# Selecting from films that contain germanium by ionisation energy

The task: find one of 11 films that contain germanium whose ionisation energy is 8.741 eV, within 0.100 eV. We calculate candidates one by one with r2SCAN in VASP 6.6.1. Earlier work gives us the mean nearest-neighbour distance for all candidates. The table collects them.

```json
[
  {"candidate": "MgGeN2(11-20)", "crystal structure": "R3m", "film": "9.6 Å", "mean nearest-neighbour distance (Å)": 1.853},
  {"candidate": "Cu2GeS3(010)", "crystal structure": "Cc", "film": "11.2 Å", "mean nearest-neighbour distance (Å)": 2.228},
  {"candidate": "HfGeO4(100)", "crystal structure": "Cmmm", "film": "6.5 Å", "mean nearest-neighbour distance (Å)": 1.878},
  {"candidate": "Ga2GeS(110)", "crystal structure": "I-42d", "film": "11.9 Å", "mean nearest-neighbour distance (Å)": 2.401},
  {"candidate": "Ge3C2(110)", "crystal structure": "Imm2", "film": "11.4 Å", "mean nearest-neighbour distance (Å)": 2.023},
  {"candidate": "Ge2SnTe2Se(11-20)", "crystal structure": "P3m1", "film": "4.2 Å", "mean nearest-neighbour distance (Å)": 2.703},
  {"candidate": "SiGeO4(110)", "crystal structure": "C222_1", "film": "5.0 Å", "mean nearest-neighbour distance (Å)": 1.652},
  {"candidate": "Ge4SnTe4Se(11-20)", "crystal structure": "R3m", "film": "6.3 Å", "mean nearest-neighbour distance (Å)": 2.650},
  {"candidate": "MgGeO2(001)", "crystal structure": "Pnma", "film": "15.1 Å", "mean nearest-neighbour distance (Å)": 1.895},
  {"candidate": "CdGeP2(110)", "crystal structure": "I-42d", "film": "4.0 Å", "mean nearest-neighbour distance (Å)": 2.303},
  {"candidate": "SiGeN2O(010)", "crystal structure": "Cc", "film": "8.5 Å", "mean nearest-neighbour distance (Å)": 1.677}
]
```

Earlier results for films that contain germanium show that those with a larger mean nearest-neighbour distance mostly have a lower ionisation energy. We use this to guide the choice.

First we calculate MgGeN2(11-20). We get 5.044 eV. Below the target. Next comes SiGeO4(110), with a smaller mean nearest-neighbour distance of 1.652 Å. It gives 8.781 eV. This crystal fits the target of 8.741 eV. We end the search here.